This section determines the biaxial strain in the (001) plane for which the band gap of Mg2ZnCdTe4 (Cm) is 1.753 eV within 0.030 eV. All runs use r2SCAN in VASP. Runs are available at -1.5, 0, +1.5 and +3 % and at no intermediate or further settings.

The first run, at +3 %, gives 1.683 eV. With the first run at the edge of the range giving too low a value, the search could only move in one direction. +1.5 % was therefore used next and gave 1.834 eV. The results for the neighbouring settings +1.5 % and +3 % enclose 1.753 eV, but both miss it by more than the tolerance. The search therefore finds no suitable setting. The closest value is 1.683 eV for +3 %, and a straight line between the two results gives about +2.3 %.